Task: find which of 14 crystals that contain lanthanum has a density of states near the Fermi level of 0.141 states/eV per atom, within 0.030 states/eV per atom. Density of states near the Fermi level calculated one candidate at a time with PBE in VASP 6.6.1. Structures relaxed beforehand with PBEsol.

Candidates with their known mean atomic mass:

\begin{tabular}{lrr}
\hline
candidate & structure & mean atomic mass (u) \\
\hline
LaTi2SbO6 & Cm & 45.24 \\
La2ZrCuS6 & Fm-3m & 62.50 \\
La3Sc3Hg2C2 & P-4m2 & 97.68 \\
LaCu2 & P6/mmm & 88.67 \\
LaCo2C2 & I4/mmm & 56.16 \\
La2CrNiO6 & R-3 & 48.45 \\
LaNiBN & P4/nmm & 55.60 \\
La6ZnAlC2 & P4/mmm & 94.98 \\
La2VZnO6 & P4/mmm & 49.01 \\
LaCo2B2 & I4/mmm & 55.68 \\
KLaTiNbO6 & F-43m & 41.48 \\
LaCrAsO & P4/nmm & 70.46 \\
LaRu3Pb2 & P6/mmm & 142.75 \\
LaNi2Ge2 & I4/mmm & 80.31 \\
\hline
\end{tabular}

Previous results for crystals that contain lanthanum: higher mean atomic mass, mostly higher density of states near the Fermi level. Used to order the candidates.

Start with La2VZnO6: 0.299 states/eV per atom.

Above target. The next candidate, LaTi2SbO6, has a lower mean atomic mass of 45.24 u and returns 0.128 states/eV per atom.

Accepted as the crystal looked for. Total: two runs.